We searched 9 crystals of space group Cm for one with a volume per atom of 20.76 Å³, within 0.80 Å³, calculating the volume per atom of each candidate in turn with revPBE in SIESTA.

Before the search, the mean atomic mass of every candidate was already known. The values are listed here.

```
candidate     mean atomic mass (u)
AlGaO3                       28.94
Mg3Cd2Te3Se2                 83.85
ScAlGaInO6                   35.25
Zn3Cd2Te3Se2                 96.17
MgZnSi2O6                    24.18
MgZnCd4O6                    52.94
Al4TeSe2S                    53.19
ZrSi5Ge5C                    50.57
Sc2GaInO6                    37.04
```

Earlier results for crystals of space group Cm showed that those with a higher mean atomic mass mostly had a larger volume per atom, and this guided the choice of candidates.

First, Al4TeSe2S was calculated, giving a volume per atom of 25.95 Å³.

Because the last result was too high, Sc2GaInO6, with a lower mean atomic mass of 37.04 u, was calculated next and gave 13.48 Å³.

Drawing a straight line through the last two results gave a mean atomic mass of about 46.47 u for the target. We chose ZrSi5Ge5C, whose mean atomic mass of 50.57 u was nearest among those left, and obtained 21.01 Å³.

This was the crystal in question, found after three runs.